Question: at which biaxial strain in the (110) plane does the phonon-limited electron mobility at 300 K normal to the strained plane of GaSb (zinc blende) reach 49394 cm²/(V s), within 2000 cm²/(V s)? Calculations with PBEsol in Quantum ESPRESSO 7.5 answer it. Mobilities combine HSE06 bands (VASP) with GGA electron–phonon couplings (Quantum ESPRESSO). Runs are available only at -0.75, 0, +0.75 and +1.5 %.

At 0 %, the first run gives 34505 cm²/(V s). The value is below the target. With one run the direction is not known, so the second run is at +0.75 %. Result: 40487 cm²/(V s). The last two runs, joined by a straight line, point to about +1.87 %. The closest available setting is +1.5 %, which gives 49833 cm²/(V s). This meets the target of 49394 cm²/(V s). No further runs.